Which of the crystals of space group Pm has the wanted formation energy

A formation energy of -0.2398 eV/atom, within 0.0300 eV/atom, is wanted from one of 12 crystals of space group Pm. Calculations with PBEsol+D3 in SIESTA 5.4.2 test the candidates one after another.

The mean nearest-neighbour distance of every candidate is known from earlier calculations. The table lists them.

```
candidate     mean nearest-neighbour distance (Å)
Ge3Sn3N8                                   1.9101
Bi2Sb2Te3Se3                               2.9237
SiGe3Sn2N8                                 1.8484
ZnCd2Te3                                   2.6953
Si4GeSnN8                                  1.7666
In4As2PN                                   2.3840
SnH5CI2BrN2                                1.6516
Mg2ZnCdO4                                  1.9858
Si3Ge3N8                                   1.7666
Cd2HgTe3                                   2.7889
SnH5CIBr2N2                                1.6133
Sb4Te5S                                    2.9331
```

A guide for crystals of space group Pm: when the mean nearest-neighbour distance is larger, the formation energy is mostly higher. Earlier results show this.

1. The first calculation, for Mg2ZnCdO4, gives a formation energy of -2.0207 eV/atom.
2. Since the value is too low, the next candidate has a larger mean nearest-neighbour distance. That is Sb4Te5S, with 2.9331 Å. Its result is -0.1562 eV/atom.
3. The last two results, joined by a straight line, point to a mean nearest-neighbour distance of about 2.8906 Å. Nearest among the remaining crystals is Bi2Sb2Te3Se3, with 2.9237 Å. Its result is -0.2470 eV/atom.

That matches the target of -0.2398 eV/atom. The search ends here.